## Setting the minimum direct gap of Mg3ZnO4 (R-3m) through the choice of pressure

The task is to find the pressure that puts the minimum direct gap of Mg3ZnO4 (R-3m) at 3.311 eV, with a tolerance of 0.020 eV. We calculate with PBEsol, using FLEUR MaX-R8.1. The available settings are 0, 3, 6 and 9 GPa. There are no runs at any other setting.

We start at 6 GPa. That gives 3.551 eV. 3 GPa next, since the result is too high and a single run shows no direction. It gives 3.434 eV. A straight line through the last two runs reaches the target at about -0.2 GPa. The nearest available setting is 0 GPa, which gives 3.310 eV. This lies within the tolerance of the target, and the search is done.